## Finding the biaxial strain in the (001) plane that gives FeNiRu2 (C2/m) a chosen maximum atomic spin moment

Using PBE in FLEUR, we vary the biaxial strain in the (001) plane for FeNiRu2 (C2/m) until its maximum atomic spin moment comes to 1.982 μB, within 0.010 μB. All calculations start from structures relaxed with PBEsol. The set of possible settings is limited to -2.4, -1.2, 0, +1.2 and +2.4 %.

At +2.4 %, the first result is 2.256 μB. An extreme setting was used first, and the result was too high. The remaining candidates all lie on one side of it. Next is 0 %, with a result of 2.102 μB. A linear estimate from the last two runs puts the target near -1.9 %. We run at -2.4 %, the closest setting available, and get 1.982 μB. That is within the tolerance, which ends the search after three runs.